Which of these 14 films with (100) faces has an electron affinity of 3.7 eV, within 0.1 eV? We find out by calculating electron affinity for one candidate after another with PBEsol+D3 in SIESTA. The structures themselves were relaxed beforehand with PBEsol.

From earlier calculations we already know the band gap for every candidate. The table lists them.

| candidate | crystal structure | film | band gap (eV) |
|---|---|---|---|
| Na2MgCl4(100) | Pbam | 10.3 Å | 4.067 |
| ZnGeN2(100) | Pna2_1 | 13.6 Å | 1.175 |
| AlGaAg2As2I2(100) | C2 | 12.3 Å | 0.919 |
| Ga2AsP(100) | P-4m2 | 5.9 Å | 0.155 |
| ZnCd2SeS2(100) | I-4m2 | 6.1 Å | 1.778 |
| GaInO3(100) | C2/m | 12.7 Å | 1.727 |
| MgSiN2(100) | Pna2_1 | 13.2 Å | 2.314 |
| MgZn4S5(100) | I-4 | 4.3 Å | 2.260 |
| Mg2HgTe2Se(100) | Imm2 | 9.0 Å | 1.712 |
| NaLiAl2Se4(100) | C222_1 | 9.1 Å | 1.190 |
| AlGaInSb3(100) | Imm2 | 4.4 Å | 1.019 |
| Cd5Te3Se2(100) | I-4m2 | 4.5 Å | 2.002 |
| CaCdF4(100) | C2/m | 6.2 Å | 4.474 |
| CuBiS2(100) | Pnma | 15.4 Å | 0.267 |

In films with (100) faces, the trend from earlier results is that the electron affinity is mostly smaller where the band gap is larger. We'll let that guide the choice.

1. We start with CaCdF4(100), and its electron affinity comes out at 3.3 eV.
2. Since the result is below the target, we pick Na2MgCl4(100) with its smaller band gap of 4.067 eV. That gives 2.4 eV.
3. So Na2MgCl4(100) took us further from the target, even though band gap said otherwise. Band gap is only a rough guide, and the search continues. Since the result is below the target, we pick Cd5Te3Se2(100) with its smaller band gap of 2.002 eV. That gives 3.5 eV.
4. Fitting a straight line through the last two results, we'd want a band gap of roughly 1.627 eV. Mg2HgTe2Se(100) comes closest among the rest at 1.712 eV. It gives 3.8 eV.

That's within the tolerance of the target, so we have found our crystal.